The aim is to determine at which pressure the volume per atom of SiSn4C3 (Pmm2) reaches 19.12 Å³, within 0.03 Å³. This is addressed with calculations at the rVV10 level in the unnamed code. Calculations are available only at 0, 0.5, 1, 1.5 and 2 GPa.

At 0 GPa, the starting point, the calculation gives 19.52 Å³.

Pressure lowers the volume per atom, as is known. As the value so far is too high, the search continues with 0.5 GPa, which produces 19.35 Å³.

The last two results, joined by a straight line, point to about 1.18 GPa. The nearest available setting is used, at 1 GPa, and gives 19.18 Å³.

The last step moved the value in the right direction but not far enough. The next run is at 1.5 GPa, further along, and gives 19.03 Å³.

The target of 19.12 Å³ lies between the results for 1 GPa and 1.5 GPa, which are neighbouring settings, but neither result is within the tolerance. The closer of the two is 1 GPa, with 19.18 Å³. Linear interpolation between the two results reaches the target at about 1.20 GPa.